# Finding the pressure that gives ScGaIn2N4 (P3m1) a chosen volume per atom

For ScGaIn2N4 (P3m1), we search for the pressure that brings the volume per atom to 13.27 Å³, accepting any result within 0.04 Å³. All runs use PET-OMAD-S+D3(BJ) in UPET. Runs are available at 0, 2.5, 5, 7.5 and 10 GPa and at no other settings.

At 0 GPa, the starting point, the calculation yields 13.86 Å³. The value obtained so far is too high. Since pressure lowers the volume per atom, the next run uses 2.5 GPa, which gives 13.64 Å³. Drawing a straight line through the last two points puts the target near 6.7 GPa. We run the closest available setting, 7.5 GPa, and obtain 13.25 Å³. This is within the tolerance, so the search is complete.